I wanted the biaxial strain in the (100) plane at which Al3InP4 (Amm2) has a strain normal to the plane of -1.3 %, to within 0.1 %. To find it, I ran OFR2 in VASP 6.6.1. I have -2, -1, +1 and +2 % to choose from when setting up runs, and nothing in between.

I began with +1 % and got -0.7 %.

The result so far is too high. Since a crystal that is stretched in a plane usually gets thinner across it, I moved to +2 %, which gives -1.2 %. This meets the target of -1.3 % within the tolerance, and I stopped after two runs.